Among 9 crystals that contain gallium, the aim is to find one with a minimum optical phonon frequency of 111.13 cm⁻¹, within 4.00 cm⁻¹. The minimum optical phonon frequency is calculated with PET-OMat-S in UPET, one candidate at a time.

The table below lists the bulk modulus for each candidate. These values come from earlier calculations.

\begin{tabular}{lrr}
\hline
candidate & structure & bulk modulus (GPa) \\
\hline
Ga3Ge2 & P4/mbm & 51.3 \\
Al2GaSbP2 & Cm & 66.1 \\
Li2VGaO4 & C2/m & 121.8 \\
Al4GaInAs6 & P3m1 & 62.0 \\
GaIn3Bi3As & Pmm2 & 33.7 \\
Al2GaP2N & Cm & 99.5 \\
GaGeN2 & P6\_3/mmc & 131.0 \\
GaIn2P3 & P3m1 & 62.2 \\
GaIn2As2P5 & R3m & 53.9 \\
\hline
\end{tabular}

Among crystals that contain gallium, the bulk modulus and the minimum optical phonon frequency mostly rise together, according to earlier results. The search uses this relation.

The first candidate is Ga3Ge2. Its minimum optical phonon frequency comes out as 39.93 cm⁻¹. Too low a value calls for a higher bulk modulus. The candidate Li2VGaO4, with 121.8 GPa, is calculated next and gives 164.94 cm⁻¹. A straight line through the last two results puts the target at a bulk modulus of about 91.5 GPa. Of the remaining candidates, Al2GaP2N comes nearest, with 99.5 GPa. It gives 125.24 cm⁻¹. The result is above the target. Moving to a lower bulk modulus leads to Al2GaSbP2, whose bulk modulus is 66.1 GPa. The calculation gives 78.59 cm⁻¹. The search ends without a match. The results so far and the rule that guided the search put the bulk modulus of the wanted crystal between 66.1 GPa and 99.5 GPa. None of the untried candidates falls in that range. The closest result was that of Al2GaP2N, at 125.24 cm⁻¹.